It was to be found which of 17 crystals that contain nitrogen reaches a density of 7.1 g/cm³, within 0.4 g/cm³. For this, the candidates were calculated one at a time with PBE, using VASP. Below, each candidate is given with its mean atomic mass, which was known in advance.

| candidate | structure | mean atomic mass (u) |
|---|---|---|
| MgSnN | P2_1/m | 52.3 |
| W2BiN4 | I4/mmm | 90.4 |
| La5N | P6/mmm | 118.1 |
| Al3N2 | R-3m | 21.8 |
| C4N | Cmmm | 12.4 |
| BSi2N | P6/mmm | 20.2 |
| CsSn2N3 | P6/mmm | 68.7 |
| Si2NF2 | I4/mmm | 21.6 |
| Y4S3N2 | C2/m | 53.3 |
| Ca2SiN2 | P4/mbm | 27.3 |
| Ca3GeN | Pm-3m | 41.4 |
| Sr4SnN4 | P-1 | 58.4 |
| Zr3AlN3 | R-3m | 49.0 |
| Na7N3 | R-3m | 20.3 |
| TaN2 | I4/mcm | 69.7 |
| S3N2O | P6/mmm | 23.4 |
| Al3N | P6_3/mcm | 23.7 |

The candidates were chosen with the help of earlier results for crystals that contain nitrogen, in which a higher mean atomic mass mostly goes together with a higher density.

First, Y4S3N2 was calculated, with a result of 4.1 g/cm³.

To bring the result up, CsSn2N3 was taken next, as its mean atomic mass of 68.7 u is higher. It gave 7.0 g/cm³.

The tolerance is met, so this is the crystal that was being looked for.